The task is to find the biaxial strain in the (0001) plane that brings the density of Li2TaNbO6 (R3) to 5.92 g/cm³ within 0.01 g/cm³. To this end, calculations were performed with PBEsol in VASP. Only the settings -1.6, -0.8, 0, +0.8 and +1.6 % are open to calculation in the present work.

The initial run was made at 0 % and produced 6.06 g/cm³. The value obtained so far is too high. Since stretching a crystal usually lowers its density, the next run was made at +0.8 %, which gives 5.99 g/cm³. A straight line through the last two runs reaches the target at about +1.60 %. The nearest available setting is +1.6 %, which gave 5.93 g/cm³. The tolerance is met, and the search is accordingly closed.